Which biaxial strain in its plane brings the mean nearest-neighbour distance of Sn4TeSe3 (single layer) to 2.763 Å, within 0.001 Å? MACE-MPA-0 calculations in MACE are made at several settings to find out. Runs are available only at 0, +0.75, +1.5 and +2.25 %.

A first calculation at 0 % yields 2.769 Å. With the extreme setting, the first result was too high. The search therefore continued on the one remaining side with +0.75 %, which gave 2.765 Å. Continuing in the same direction, the next run at +1.5 % gives 2.763 Å. This is within the tolerance. The search ends after three runs.